The aim was a volume per atom of 15.204 Å³ for Si (I4_1/amd), within 0.030 Å³, by adjusting the biaxial strain in the (001) plane. All runs were PET-OMAD-S calculations in UPET 0.3.1. I should mention that I'm limited to -1, 0, +1 and +2 %, and runs at any other setting aren't possible.

Starting at 0 %, I obtained 15.045 Å³. Because stretching a crystal usually gives it more volume, a value that is too low tells you which side of the range to search. I therefore went to +1 % and got 15.217 Å³. That falls within the tolerance, so no further runs were needed. Interpolating between the runs, exactly 15.204 Å³ would be reached at about +0.92 %.